## Selecting one of the point defects in crystals that contain nitrogen by its defect formation energy

Target: a defect formation energy of 4.06 eV, within 0.50 eV. Candidates: 10 point defects in crystals that contain nitrogen. Each is calculated with PBEsol in Quantum ESPRESSO 7.5, one at a time. The table below lists the maximum shift of a host atom of each candidate from earlier calculations.

| candidate | crystal structure | defect | max. shift of a host atom (Å) |
|---|---|---|---|
| Ta2NbN3 | P-6 | Nb vacancy, cell of 35 atoms | 0.1 |
| YSc2N3 | P-3m1 | Sc vacancy, cell of 23 atoms | 0.2 |
| ScIn3N4 | Pm-3m | N vacancy (next to 4 In and 2 Sc), cell of 31 atoms | 0.2 |
| Ga2InN3 | P3m1 | In vacancy (site 2 of 2), cell of 35 atoms | 0.2 |
| Zr6CN5 | P-3m1 | Zr vacancy (site 2 of 3), cell of 35 atoms | 0.1 |
| W3Mo2N5 | P-6m2 | Mo vacancy, cell of 39 atoms | 0.1 |
| Zr2Ti2CN3 | R3m | N vacancy (site 2 of 3), cell of 31 atoms | 0.1 |
| In4AsN3 | P-43m | F interstitial, cell of 33 atoms | 0.1 |
| Ti3InN4 | Pm-3m | Ti-on-In antisite, cell of 32 atoms | 0.1 |
| Si2GeN4 | Pm | Ge vacancy (site 1 of 2), cell of 27 atoms | 0.2 |

Earlier data on point defects in crystals that contain nitrogen show a trend. A larger maximum shift of a host atom mostly comes with a higher defect formation energy.

The search begins with the In vacancy in Ga2InN3. The calculated defect formation energy is 5.75 eV. This is too high. A crystal with a smaller maximum shift of a host atom is next: the Nb vacancy in Ta2NbN3, with 0.1 Å. It gives 4.31 eV. This is the crystal sought. The search ends after two runs.